Which of 8 crystals that contain selenium has a Fermi velocity of 6.3 ×10⁵ m/s, within 0.1 ×10⁵ m/s? We calculate the Fermi velocity for one candidate at a time, using r2SCAN+D3(BJ)-ATM in the unnamed plane-wave code. The mean atomic mass of each candidate is already known. It is listed below.

```
candidate,structure,mean atomic mass (u)
InSe,rock salt,96.90
RuSe2,CdI2 type,86.34
Nb2SeS,P-6m2,74.21
V2SeS,P-6m2,53.23
Ti2SeS,P-6m2,51.69
PtTeSe,P3m1,133.88
Ta2SeS,P-6m2,118.23
HgSe,rock salt,139.78
```

I used a trend from earlier results for crystals that contain selenium. In these, a higher mean atomic mass mostly comes with a higher Fermi velocity.

1. Our first candidate is PtTeSe, with a calculated Fermi velocity of 4.9 ×10⁵ m/s.
2. Since the result is too low, we look for a higher mean atomic mass. HgSe has 139.78 u. Its result is 6.3 ×10⁵ m/s.

It meets the target within the tolerance. The search needed two runs to find this crystal.